# The biaxial strain in its plane at which ZrBrN (single layer) reaches the wanted ionisation energy

I looked for the biaxial strain in its plane at which ZrBrN (single layer) has an ionisation energy of 6.520 eV, within 0.009 eV. The runs used LDA in CP2K 2026.2. The calculations can only be done at -2, -1, 0, +1 and +2 %, so those are the values to pick from.

First I tried 0 %. The result was 6.616 eV. That was above the target, and one run can't show the direction. A second run at -1 % gave 6.567 eV. From the last two runs, a linear estimate gives roughly -2.0 %. So I ran -2 %, the nearest setting. That gave 6.517 eV. This lies within the tolerance of the target. The search took three runs.